# On the pressure required for a chosen volume per atom in MgF2 (fluorite)

The aim is to find the pressure at which MgF2 (fluorite) has a volume per atom of 9.612 Å³, to within 0.050 Å³. Each run uses PBEsol in VASP. No setting other than 0, 4, 8 and 16 GPa is available for a run.

A first calculation at 0 GPa yields 9.947 Å³.

The value so far is too high. Since pressure lowers the volume per atom, the next setting is 8 GPa. It gives 9.363 Å³.

By a linear estimate from the two most recent runs, the target lies at about 4.6 GPa. At 4 GPa, the nearest available setting, the result is 9.633 Å³.

With the target at 9.612 Å³, the result falls within the tolerance. The search therefore stops.

The following table summarises each run in turn, from first to last.

| pressure (GPa) | volume per atom (Å³) |
|---|---|
| 0 | 9.947 |
| 8 | 9.363 |
| 4 | 9.633 |